To find which of 9 crystals of four elements reaches a volume per atom of 12.43 Å³ within 0.06 Å³, the candidates are calculated one after another with the unnamed code at the PBEsol level. The following table records the mean atomic mass, already known for every candidate.

```
candidate	mean atomic mass (u)
Na2Cu2TeO6 (C2/m)	36.06
ZrHf2TiO8 (Pmm2)	52.01
TaNb2Co7Mo3 (R3m)	82.09
MgSn2TeO6 (Fm-3m)	48.53
SrTi2GeO6 (P4/mmm)	35.20
Lu2NbVO8 (I-4)	51.81
Co7PtSiGe7 (Cm)	71.51
In2Ag2TeSe3 (C2)	101.24
K2TaNbO6 (Fm-3m)	44.80
```

The choice of candidates was guided by earlier results for crystals of four elements, in which a higher mean atomic mass is mostly accompanied by a larger volume per atom.

The first calculation, for In2Ag2TeSe3, returns 28.63 Å³. As the result exceeds the target, the search turns to a crystal with a lower mean atomic mass, namely SrTi2GeO6 (35.20 u), and obtains 11.55 Å³. On a linear estimate from the two latest results, the target corresponds to a mean atomic mass of roughly 38.60 u, so Na2Cu2TeO6 (36.06 u), the closest of those left, is calculated next and yields 12.40 Å³. As this result meets the target within the tolerance, this crystal is the one being looked for, and the search was complete after three runs.